For InAg9SnBi (P3m1), the question is which biaxial strain in the (0001) plane yields a density of 9.98 g/cm³ within 0.01 g/cm³. Calculations with PET-MAD-S 1.6, carried out in UPET, provide the answer. It should be kept in mind that the calculations were restricted to -1, 0, +1 and +2 %.

The first run, at 0 %, gives 10.07 g/cm³.
The current value is too high, and the physics offers a clear guide here: stretching a crystal usually lowers its density. Following this, the search turns to +1 %, where the value is 9.98 g/cm³.
This meets the target of 9.98 g/cm³ within the tolerance, which concludes the search after two runs.